This section follows a search among 8 crystals that contain tellurium for a mean nearest-neighbour distance of 2.61 Å, within 0.03 Å, in which the candidates are calculated one at a time with r2SCAN+D3(BJ) in the unnamed code.

For guidance we have the mean atomic mass of each candidate, which is known in advance and given in the following table.

```
candidate     structure  mean atomic mass (u)
GaInTeSe          P-6m2                 97.78
Pt4Te7S            P3m1                142.13
Te3H8C16     P2_12_12_1                 21.59
Te2C             rutile                 89.07
PtTe2         CdI2 type                150.09
In2Bi2Te3S3          Pm                112.66
TiSn2TeSeS4          Cm                 68.90
LaTe2          P6_3/mmc                131.37
```

Among crystals that contain tellurium, a higher mean atomic mass has mostly gone together with a larger mean nearest-neighbour distance in earlier results. The search makes use of this tendency.

Taking Te2C as the first candidate, we obtain a mean nearest-neighbour distance of 1.90 Å.

As the last result is too low, we move to Pt4Te7S, whose mean atomic mass is higher at 142.13 u, and obtain 2.62 Å.

With this value inside the tolerance, the crystal in question has been found.